This section asks which share of O replaced by N gives BaHf2PbO6 (Pmm2) a gap between filled and empty levels of 4.01 eV, within 0.20 eV, and answers it with r2SCAN calculations in VASP. Calculations can be done at 0, 4.17, 8.33 and 16.67 % and at no other setting.

Starting at 8.33 %, the result is 0.24 eV.

With the value too low and the direction unknown after one run, the next run is at 4.17 %. It yields 0.97 eV.

The direction was right, but the step was too short. A run further on, at 0 %, gives 4.06 eV.

This agrees with 4.01 eV to within the tolerance, and the search is complete.

Interpolation between the runs places an exact value of 4.01 eV at about 0.07 %.